Adjustment of the density of FeNi6Pt (P4/mmm) through the biaxial strain in the (110) plane

The aim is to identify the biaxial strain in the (110) plane for which the density of FeNi6Pt (P4/mmm) equals 11.06 g/cm³ to within 0.01 g/cm³. This is addressed by calculations with LAMMPS at the EAM level. Only the settings -1, -0.5, 0, +0.5 and +1 % could be sampled in the runs.

The search is started at 0 %, which yields 11.19 g/cm³. It is known that stretching a crystal usually lowers its density. With the value so far too high, +0.5 % was therefore calculated next, giving 11.13 g/cm³.

A straight line through the last two results reaches the target at about +1.08 %. The nearest available setting, +1 %, gives 11.06 g/cm³. The result therefore agrees with the target of 11.06 g/cm³ within the tolerance, so no further runs were made. In total, three runs were required.